# Protocol: the pressure needed for a target maximum atomic spin moment of Mn3Ge (P6_3/mmc)

I want to find the pressure at which Mn3Ge (P6_3/mmc) has a maximum atomic spin moment of 1.016 μB, within 0.010 μB. For this, I run LDA calculations in GPAW. For the structures, I used those obtained earlier by relaxation with PBEsol. My calculations are restricted to the settings 0, 4, 8, 12 and 16 GPa, so I cannot evaluate any value in between.

At 0 GPa, the first calculation yields 1.210 μB. 8 GPa is my second choice: the first run sat at one end of the available settings and returned a value that was too high, so the remaining options all lie on one side. The run with 8 GPa gives 1.112 μB. Drawing a straight line through the last two runs puts the target at roughly 15.8 GPa. I take 16 GPa, the nearest available, and get 1.012 μB. That meets the target of 1.016 μB within the tolerance, and the search ends after three runs.

Below, the runs described in this protocol are given in the order in which I made them.

| pressure (GPa) | max. spin moment of an atom (μB) |
|---|---|
| 0 | 1.210 |
| 8 | 1.112 |
| 16 | 1.012 |